## NbW3SeS7 (Pm): the strain along [100] under uniaxial stress that gives a wanted volume per atom

We searched for the strain along [100] under uniaxial stress that brings the volume per atom of NbW3SeS7 (Pm) to 18.10 Å³ within 0.02 Å³, using PBE+D3(BJ) in VASP. No setting other than -2, -1, 0, +1 and +2 % can be run.

Starting at 0 %, we obtain 17.92 Å³. With the value too low and given that stretching a crystal usually gives it more volume, the search continues at +2 %: 18.17 Å³.

A linear estimate from the last two runs puts the target at about +1.4 %, so we run the closest setting, +1 %, and get 18.05 Å³. Neither +1 % nor +2 %, which are neighbours among the available settings, gives a result within tolerance, although 18.10 Å³ lies between the two. The nearest result is 18.05 Å³, from +1 %. Interpolating linearly gives about +1.4 %.